Locating a prescribed ionisation energy among films that contain aluminium

This section reports on a search among 11 films that contain aluminium for one with an ionisation energy of 5.41 eV, with a tolerance of 0.03 eV. Each candidate is calculated in turn with r2SCAN in GPAW. The table below records the band gap of the candidates, taken from earlier calculations.

```
candidate         crystal structure    film  band gap (eV)
Al3SbAs2(11-20)                P3m1   8.3 Å            1.2
YAlO3(11-20)                   R-3c  10.5 Å            4.8
GaAlAs2(11-20)                 P3m1   4.0 Å            2.2
LuScAlN3(010)                  Imm2   6.8 Å            1.1
Al2InSb2As(010)                  Cm   6.6 Å            0.5
Al4SbAs2P(11-20)               P3m1   8.2 Å            1.7
Al2InSb3(11-20)                P3m1   8.9 Å            1.1
AlGa2SbAs2(100)               I-4m2   4.1 Å            1.4
AlGaInAs3(010)                 Imm2   6.2 Å            0.5
Al2BAsP2(100)                  Imm2   9.2 Å            1.2
Al2In3As3P2(010)                 Cm   6.2 Å            0.9
```

Within films that contain aluminium, earlier results suggest that the ionisation energy is mostly higher where the band gap is larger. The candidates are chosen with this in mind. The search started from AlGaInAs3(010), for which the calculated ionisation energy is 5.25 eV. The result lies below the target. Accordingly, LuScAlN3(010) was selected, whose band gap of 1.1 eV is larger. Its calculation yielded 3.72 eV. Against expectation, the value for LuScAlN3(010) lies further from the target, so the band gap cannot account for everything. The search is continued nonetheless. As the value is too low, the search moved to a larger band gap, taking GaAlAs2(11-20) (2.2 eV). The outcome was 5.87 eV. The last two results, taken on a straight line, point to a band gap of approximately 2.0 eV. This is best matched among the remaining crystals by Al4SbAs2P(11-20), with 1.7 eV. The result was 5.42 eV. This identifies the crystal sought, and no further candidates need to be examined.